Biaxial strain in the plane normal to [001] needed to reach a target band gap in BaTiO3 (R3m)

For BaTiO3 (R3m), the question is which biaxial strain in the plane normal to [001] gives a band gap of 2.92 eV, within 0.01 eV. Calculations with r2SCAN, run in the unnamed plane-wave code, are used to answer it. The data set covers the settings -0.66, 0, +0.4 and +0.77 % and no others.

The search starts at 0 %, and the value there is 2.87 eV.

The value falls short of the target, but from one run the direction cannot be known. A second run at +0.77 % gives 2.92 eV.

This is close enough to 2.92 eV to stop, after two runs in total.